Calculations with HSE06@PBE in GPAW were used to find at which biaxial strain in the (110) plane the minimum direct gap of Cs2NaAuCl6 (I4/mmm) came to 2.279 eV, within 0.009 eV. The geometries used here came from an earlier relaxation with PBE. Only the settings -1.2, 0, +1.2 and +2.4 % were open to calculation.

The run at -1.2 % came first and gave 2.160 eV. At the outermost setting, the first run had returned a value below the target. The search continued on the one remaining side with 0 %, which gave 2.226 eV. The straight line through the two most recent results crossed the target near +1.0 %. At +1.2 %, the nearest available setting, the result was 2.281 eV. With this value inside the tolerance, the search was complete after three runs.